Finding the biaxial strain in the (001) plane that gives NbW2 (I4/mmm) a chosen minimum optical phonon frequency

At which biaxial strain in the (001) plane does the minimum optical phonon frequency of NbW2 (I4/mmm) come to 147.56 cm⁻¹, within 0.60 cm⁻¹? The following runs with PBE in VASP 6.6.1 settle this. Runs are limited to -1.6, -0.8, 0, +0.8 and +1.6 %, and no other setting can be chosen.

A first run at 0 % yields 153.99 cm⁻¹. Since the result is too high and a single point says nothing about the direction, we add a run at −1.6 %, which gives 159.59 cm⁻¹.

Fitting a straight line to the last two runs places the target at about +1.84 %. We take +1.6 %, the nearest available setting, which yields 147.15 cm⁻¹. The result is within the tolerance, which ends the search.